The task is to find, among 14 crystals of space group P2/m, a crystal whose minimum direct gap is 1.13 eV to within 0.09 eV. I run PBEsol calculations in GPAW 26.7.0 for one candidate after another. The following table lists the mean nearest-neighbour distance for every candidate, as known from earlier calculations.

```
candidate   mean nearest-neighbour distance (Å)
MgCuHBr2                                 2.2493
KSc2AgS4                                 2.6298
Zr3SiO8                                  1.9546
NaLaMg4Sb4                               2.9158
BaCaMg4P4                                2.6772
KSc2AgTe4                                2.9427
LuScIn2N4                                2.2877
Mg4ZrSnO8                                2.0386
YSc2InN4                                 2.2704
KSc2AgSe4                                2.7473
Hf2GeSnO8                                1.9983
Ti3GeO8                                  1.9238
MgInS2I                                  2.5668
MgAgHBr2                                 2.3846
```

Earlier results on crystals of space group P2/m link a larger mean nearest-neighbour distance to a smaller minimum direct gap in most cases, and I rely on that when picking candidates.

The first candidate is KSc2AgSe4. Its minimum direct gap comes out as 0.91 eV.

Too low, so the next candidate should have a smaller mean nearest-neighbour distance. I pick BaCaMg4P4, with 2.6772 Å, which gives 1.19 eV.

This is the crystal I was looking for, so the search ends here.